## The band gap of crystals of space group R-3m and the search for a target value

To find the crystal among 13 crystals of space group R-3m whose band gap is 2.88 eV, within 0.20 eV, the candidates were calculated one by one with VASP at the mBJ level. The geometries were not relaxed as part of these calculations, but had been relaxed beforehand with PBEsol.

The mean atomic mass of every candidate is already known and is listed in the table below.

| candidate | mean atomic mass (u) |
|---|---|
| Mg2SeS | 39.9 |
| YOF | 41.3 |
| ScZn2Al3O8 | 27.5 |
| Na6BiP | 47.2 |
| KCu6AgO4 | 49.4 |
| KCu3O2 | 43.6 |
| Si5GeN8 | 23.2 |
| YTlS2 | 89.4 |
| ZrSiO4 | 30.6 |
| Zn2AlIn3O8 | 45.0 |
| Al4InN5 | 29.3 |
| Mg3ZnSi2O8 | 23.0 |
| NaYS2 | 44.0 |

Earlier results for crystals of space group R-3m show that those with a higher mean atomic mass mostly have a smaller band gap, and this trend was used to guide the choice of candidates.

I started with KCu3O2, and its band gap comes out as 1.66 eV. Since the result is too low, I chose a crystal with a lower mean atomic mass next, namely ZrSiO4 (30.6 u), and it gives 2.75 eV. This is close enough to the target of 2.88 eV, so this crystal is the one that was sought, found after two runs.